The question was at which biaxial strain in the (001) plane the density of ZrNb2N3 (Immm) comes to 8.00 g/cm³, within 0.02 g/cm³. We answered it with PBEsol calculations in VASP. Only the settings -2, -1, 0, +1 and +2 % can be computed.

The first run, at +2 %, gave 7.91 g/cm³. So far the result is too low. It is known that stretching a crystal usually lowers its density. The search therefore moves to 0 %. There the value is 8.08 g/cm³.

The last two runs define a straight line that meets the target at roughly +0.9 %. The nearest setting we could use was +1 %, and it gave 7.99 g/cm³. This lies within the tolerance of the target value. No further runs are needed.